### Looking through crystals that contain tantalum for the right mean nearest-neighbour distance

This example shows how to search 12 crystals that contain tantalum for a mean nearest-neighbour distance of 1.9784 Å, to within 0.0300 Å, by calculating the mean nearest-neighbour distance of one candidate at a time with PBEsol in GPAW 26.7.0.

For every candidate we already know the mean atomic mass, as shown in the following table.

\begin{tabular}{lrr}
\hline
candidate & structure & mean atomic mass (u) \\
\hline
LuTaO4 & Pc & 70 \\
Ta5SiB2 & I4/mcm & 119 \\
Ti2Ta2Cu5Ag & P4mm & 88 \\
TaNb2VAs2P2 & Pmn2\_1 & 79 \\
TaSi3C4 & Pm & 39 \\
TaW4C5 & P-6m2 & 98 \\
ZrTaZnIr & P4mm & 132 \\
Ta3NbSe16I2 & F222 & 98 \\
TaNb & P4/nmm & 137 \\
Ta3SbO10 & P4mm & 59 \\
TaB & rock salt & 96 \\
TaWMo2P4 & Amm2 & 85 \\
\hline
\end{tabular}

We can use earlier results for crystals that contain tantalum here: those with a higher mean atomic mass mostly have a larger mean nearest-neighbour distance, so this guides the choice. Our first calculation is for Ta5SiB2, and it gives 2.3553 Å. Too high. Following the rule of thumb, we move to a lower mean atomic mass and try TaWMo2P4 (85 u), which gives 2.4483 Å. This time the rule of thumb fails: TaWMo2P4 is further from the target than before. So mean atomic mass is not all that counts, and we keep going. We are above the target, so we go to TaSi3C4, whose mean atomic mass is lower at 39 u. This gives 1.8140 Å. A straight line through the last two results puts the target at a mean atomic mass of about 51 u. Of the crystals left, Ta3SbO10 comes nearest, with 59 u, and it gives 1.9018 Å. Fitting a straight line to the last two results, we expect the target near a mean atomic mass of 76 u. We try TaNb2VAs2P2, the nearest remaining candidate at 79 u, and get 2.4754 Å. The last two results define a straight line that reaches the target at a mean atomic mass of about 62 u. LuTaO4, with 70 u, is the closest of the remaining crystals, and it gives 1.9577 Å. This is within the tolerance, so this crystal is the one we were looking for.